What thickness of a film with (010) faces gives WMo (Cmmm) a density of states near the Fermi level of 0.736 states/eV per atom, within 0.010 states/eV per atom? PBE calculations in CP2K 2026.2 provide the answer. Calculations are available only at 4.5, 6.7, 9 and 11.2 Å.

A first run at 6.7 Å yields 0.912 states/eV per atom.

A second run is needed to find the direction, as the value is too high. At 4.5 Å it gives 0.989 states/eV per atom.

Reversing direction, a run at 9 Å gives 0.794 states/eV per atom.

Since the last step fell short, the search moves on to 11.2 Å, which gives 0.739 states/eV per atom.

The search therefore ends, since the result is within the tolerance.